We want the band gap of P4S5 (P2_1/m) to be 3.21 eV, within 0.02 eV, and vary the pressure to get there. The calculations use HSE06 in VASP. The crystal structures were relaxed beforehand with r2SCAN+D3(BJ), a different method from the one used for these values. Possible runs are restricted to the settings 0, 1, 2 and 3 GPa.

Starting at 0 GPa, the value comes out as 3.25 eV. First run: extreme setting, value too high. Only the settings on one side remain, so 1 GPa comes next. Result: 3.15 eV. The best that the available settings offer is 0 GPa, with 3.25 eV, and that is still outside the tolerance. The target 3.21 eV lies between the results for the neighbouring settings 0 GPa and 1 GPa. A straight line through those two results crosses the target at about 0.4 GPa.